For HgO (C2/c), the question is which pressure yields a density of 11.006 g/cm³ within 0.070 g/cm³. Calculations with PET-OMat-S+D3(BJ), carried out in UPET 0.3.1, provide the answer. No settings other than 0, 1.5, 3, 4.5 and 6 GPa were considered in the runs.

The first run, at 0 GPa, gives 10.597 g/cm³. The current value is too low, and the physics offers a clear guide here: pressure raises the density. Following this, the search turns to 3 GPa, where the value is 11.409 g/cm³. From a linear estimate based on the last two runs, the target should lie near 1.5 GPa. A run at the nearest available setting, 1.5 GPa, gives 11.048 g/cm³. With the result now inside the tolerance, the search ends. It required three runs in all.

All runs mentioned in this section appear in the table below, listed chronologically.

| pressure (GPa) | density (g/cm³) |
|---|---|
| 0 | 10.597 |
| 3 | 11.409 |
| 1.5 | 11.048 |